We determine, with PBEsol in VASP 6.6.1, the share of Se replaced by Te at which PdSeS (Pca2_1) attains a density of 6.13 g/cm³ to within 0.04 g/cm³. Calculations are available only at 0, 25, 50, 75 and 100 %.

At 25 %, the result is 6.30 g/cm³. A second point is needed, as the value is too high and its trend unknown. At 0 %, it is 6.11 g/cm³.

This is within tolerance of the target, and no further runs are needed. An exact 6.13 g/cm³ would follow at about 2.6 %, interpolated between runs.